Search for the strain along a shortest lattice vector under uniaxial stress that sets the mean nearest-neighbour distance of Mo3Te2S4 (single layer)

We determine, with Stillinger-Weber calculations in LAMMPS, the strain along a shortest lattice vector under uniaxial stress that brings the mean nearest-neighbour distance of Mo3Te2S4 (single layer) to 2.4567 Å within 0.0007 Å. The available settings are limited to -1.6, -0.8, 0, +0.8 and +1.6 %.

The search begins at 0 %, with a result of 2.4634 Å. So far the value is too high. The next setting, −0.8 %, is chosen on the side indicated by the fact that stretching a crystal usually moves its atoms apart, and it gives 2.4598 Å. A straight line through the last two runs reaches the target at about −1.49 %. The nearest available setting is −1.6 %, which gives 2.4565 Å. The target value 2.4567 Å is reached within the tolerance, which ends the search.